We are looking among 13 crystals of space group P3m1 for one with an effective electron mass of 0.76 mₑ, give or take 0.03 mₑ. Each candidate is calculated separately with SCAN in VASP 6.6.1.

For each candidate, the band gap is already known from earlier calculations, as listed here.

```
candidate,band gap (eV)
Ga2BSbAs2,0.886
LuYO3,4.726
HfSi4GeC6,1.018
AlGa2As2P,1.337
LaScO3,3.964
AlInP2,1.752
Mg2PCl,2.351
GaB2PN2,1.041
SrAlSnH,0.773
Mg2PBr,2.509
La2YAlO6,3.225
Hf2Si3C5,1.513
La2YScO6,3.962
```

Earlier results for crystals of space group P3m1 show that those with a larger band gap mostly have a larger effective electron mass. We use this to choose the next candidate.

Starting with Ga2BSbAs2, we get 0.19 mₑ. That is too low, so the next pick has a larger band gap: La2YAlO6, at 3.225 eV. It gives 0.63 mₑ. From the last two results, a straight line gives a band gap of about 3.916 eV. Closest among the rest is La2YScO6 at 3.962 eV, which gives 1.30 mₑ. After three runs, the picture is this: the rule points to a band gap somewhere from 3.225 eV to 3.962 eV, and we have no untried candidate inside that range. The nearest result came from La2YAlO6, with 0.63 mₑ.